### Finding the strain along [0001] under uniaxial stress that gives SrCaTeS (R3m) the wanted transverse strain

For SrCaTeS (R3m), we search for the strain along [0001] under uniaxial stress that gives a transverse strain of −0.26 %, with a tolerance of 0.06 %. The calculations use PBE in Quantum ESPRESSO. Runs can only be done at the following settings: -2, -1, +1 and +2 %.

The first setting is +2 %, which gives −0.54 %.

We know that a crystal that is stretched in one direction usually shrinks across it. With the current value too low, that points towards +1 %, and the run there gives −0.28 %.

This is within the tolerance of the target, so the search stops here.